## Finding a target Debye temperature among crystals that contain thorium

The goal is to find, among 11 crystals that contain thorium, one with a Debye temperature of 301.8 K ± 10.0 K. Each candidate is calculated with PBEsol in the unnamed code. The mean nearest-neighbour distance of each candidate is known from earlier calculations:

| candidate | structure | mean nearest-neighbour distance (Å) |
|---|---|---|
| ThSeO | P4/nmm | 2.62 |
| ThTeO | P4/nmm | 2.69 |
| ThB12 | Fm-3m | 1.82 |
| Th3YN4 | Pm-3m | 2.54 |
| ThHf2O6 | P-31m | 2.11 |
| ThSbSe | P4/nmm | 2.99 |
| ThP | CsCl type | 3.04 |
| Th8Cd3Cu | P422 | 3.04 |
| ThAl8Ni4 | I4/mmm | 2.59 |
| ThAl8Fe4 | I4/mmm | 2.59 |
| ThSO | P4/nmm | 2.57 |

In earlier results for crystals that contain thorium, the Debye temperature is mostly lower where the mean nearest-neighbour distance is larger. The search relies on this within these crystals.

First, ThSO is calculated, giving a Debye temperature of 359.5 K. That is too high, so a crystal with a larger mean nearest-neighbour distance comes next: ThTeO, with a mean nearest-neighbour distance of 2.69 Å. It gives 300.6 K. This crystal meets the target of 301.8 K within tolerance, so the search stops.